We searched 9 elemental crystals for one with a linear thermal expansion coefficient at 300 K of 23.1 ×10⁻⁶/K, to within 0.8 ×10⁻⁶/K. Candidates were calculated one after the other with LDA in Quantum ESPRESSO. Below, the candidates are listed together with their Debye temperature from earlier calculations.

```
candidate  structure  elastic Debye temperature (K)
Mg               hcp                          398.3
Au               fcc                          150.7
C            diamond                         2254.3
V                bcc                          284.3
Mo               bcc                          476.6
Ir               fcc                          456.7
Ge          P4_2/mnm                          309.2
Si           diamond                          631.0
Pb               fcc                          114.1
```

Among elemental crystals, a higher Debye temperature mostly goes with a smaller linear thermal expansion coefficient at 300 K, according to earlier results. This guides which candidate to try next.

Starting with V, we obtain a linear thermal expansion coefficient at 300 K of 7.7 ×10⁻⁶/K. The result falls short of the target, which points to a crystal with a lower Debye temperature. For Pb, with 114.1 K, the value is 22.5 ×10⁻⁶/K. This crystal therefore meets the requirement, and no further candidates need to be calculated.